Using PET-MAD-S 1.6 in UPET 0.3.1, candidates among 12 crystals of space group I-42d are calculated one by one until one has a minimum optical phonon frequency within 2 cm⁻¹ of 40 cm⁻¹.

The table gives the known mean atomic mass of the candidates:

| candidate | mean atomic mass (u) |
|---|---|
| Zr2SiN4 | 38.1 |
| ZnSnAs2 | 83.5 |
| CuBiN2 | 75.1 |
| GePbP2 | 85.4 |
| CdPbAs2 | 117.4 |
| CdSiAs2 | 72.6 |
| Hf2SiN4 | 63.0 |
| ZnSnSb2 | 106.9 |
| YCuS2 | 54.1 |
| InAgSe2 | 95.2 |
| GeSnP2 | 63.3 |
| ZnSnP2 | 61.5 |

Among crystals of space group I-42d, a higher mean atomic mass has mostly gone with a lower minimum optical phonon frequency in earlier results, so the search uses this as a guide.

The first candidate is ZnSnP2, with a minimum optical phonon frequency of 87 cm⁻¹. Since the value is too high, the search moves to a higher mean atomic mass. The choice is InAgSe2 (95.2 u), which gives 13 cm⁻¹. Next comes ZnSnAs2, whose mean atomic mass of 83.5 u is nearest to 82.9 u, where a straight line through the last two results reaches the target. It gives 72 cm⁻¹. By a linear estimate from the last two results, the target lies at a mean atomic mass near 89.8 u. Closest among the rest is GePbP2, at 85.4 u, which gives 38 cm⁻¹. Here the crystal meets the target of 40 cm⁻¹, and no further candidates need checking.